Target: a mean nearest-neighbour distance of 2.0935 Å for ScInO3 (R3c), within 0.0020 Å. Parameter: biaxial strain in the (0001) plane. Method: PET-OMAD-S in UPET. Runs are limited to -2, -1, 0, +1 and +2 %.

A first calculation at +1 % yields 2.0821 Å. So far the value is too low. It is known that stretching a crystal usually moves its atoms apart. The next setting is therefore +2 %, which gives 2.0937 Å. The result is within the tolerance, so no further runs are needed. Total: two runs.